Share of Sr replaced by Ca and the mean nearest-neighbour distance of Sr (fcc)

This section asks one question. What share of Sr replaced by Ca gives Sr (fcc) a mean nearest-neighbour distance of 3.86 Å, within 0.01 Å? Runs with PET-OMAD-S in UPET 0.3.1 settle it. The available settings are 0, 33.3, 66.7, 83.3 and 100 %. No others can be used.

We start at 33.3 %. The result is 4.02 Å. This is too high. One run does not show which way to go. So a second run is made at 83.3 %. It gives 3.88 Å. The step helped but was too small. Going on to 100 % gives 3.85 Å. The result lies within the tolerance. No further runs are needed. Between the runs, the value should equal 3.86 Å at about 94.4 %.